We want to find the pressure at which MgTiO3 (P4mm) has a minimum direct gap of 4.828 eV, give or take 0.002 eV. The runs use HSEsol in VASP. We took the structures as relaxed with LDA and did not relax them again. The choice is limited to 0, 5, 10 and 15 GPa. Runs at other settings are not possible.

The search begins at 0 GPa, with a result of 4.922 eV. Because the first run already sat at the end of the range and came out too high, every remaining setting lies on one side of it. We therefore continued with 10 GPa and obtained 4.828 eV. The result lies within the tolerance, which completes the search after two runs.